The question here is at which biaxial strain in the (001) plane the mean nearest-neighbour distance of SiSn (Pmma) reaches 2.490 Å, within 0.001 Å. We'll answer it with PET-MAD-S 1.6 calculations in UPET. We can only run it at -2.4, -1.6, -0.8 and 0 %, so those are the settings to pick from.

At -0.8 %, the result is 2.507 Å. So far the result is too high. The physics helps here: stretching a crystal usually moves its atoms apart. Following that, we pick -1.6 %, which comes out at 2.498 Å. A straight line through the last two runs hits the target at about -2.31 %. The nearest setting we can use is -2.4 %, which gives 2.490 Å. This is close enough to 2.490 Å, within the tolerance, so the search is done after three runs.